The task is to find, among 12 films that contain nitrogen, a crystal whose electron affinity is 4.5 eV, to within 0.1 eV. Each candidate is calculated in turn with HSEsol in VASP 6.6.1. Before these calculations, the structures had been relaxed with another method, r2SCAN.

For each candidate, the band gap is known from earlier calculations:

| candidate | crystal structure | film | band gap (eV) |
|---|---|---|---|
| InN(10-10) | wurtzite | 6.1 Å | 1.3 |
| AlBN2(11-20) | P3m1 | 7.1 Å | 3.7 |
| Sc5GaN6(010) | C2/m | 9.4 Å | 2.0 |
| BN(10-10) | wurtzite | 6.6 Å | 5.6 |
| ScAl2InN4(11-20) | P3m1 | 5.0 Å | 2.0 |
| Al3AsPN(11-20) | P3m1 | 3.7 Å | 2.4 |
| Hf2N2O(100) | C2/m | 17.7 Å | 3.0 |
| ScIn2N3(100) | Cmc2_1 | 16.0 Å | 2.2 |
| ZnSiN2(11-20) | P3m1 | 4.6 Å | 2.3 |
| Sn3N4(10-10) | P6_3/m | 7.6 Å | 0.4 |
| YSc2InN4(100) | I4/mmm | 11.6 Å | 1.9 |
| YWN3(001) | C2/c | 11.6 Å | 2.6 |

Among films that contain nitrogen, earlier results show a general pattern: where the band gap is larger, the electron affinity is mostly smaller. This helps guide the search.

We begin with Sn3N4(10-10). Its electron affinity comes out as 6.1 eV. This is too high, so a crystal with a larger band gap comes next: Sc5GaN6(010), with 2.0 eV. It gives 2.1 eV. A linear estimate from the two most recent results suggests a band gap of roughly 1.0 eV. The closest candidate left is InN(10-10), at 1.3 eV, which yields 4.5 eV. This matches the target within the tolerance, so this crystal is the one we were looking for.